Task: find the biaxial strain in the (110) plane at which the density of Ba2ZrHfO6 (P4/mmm) reaches 7.266 g/cm³, within 0.020 g/cm³. Calculations with PET-MAD-S 1.6 in UPET answer this. The available settings are -2.4, -1.6, -0.8 and 0 %, and nothing in between can be run.

At 0 %, the first result is 7.233 g/cm³. The value so far is too low. Since stretching a crystal usually lowers its density, the next setting is -1.6 %. It gives 7.394 g/cm³. Results at -1.6 % and 0 % bracket the target. The next run is at -0.8 %, in between, giving 7.313 g/cm³. No setting hits the target. -0.8 % and 0 % are neighbours, and 7.266 g/cm³ lies between their results, but neither result is within the tolerance. Closest is 0 %, with 7.233 g/cm³. A straight line between the two reaches 7.266 g/cm³ at about -0.33 %.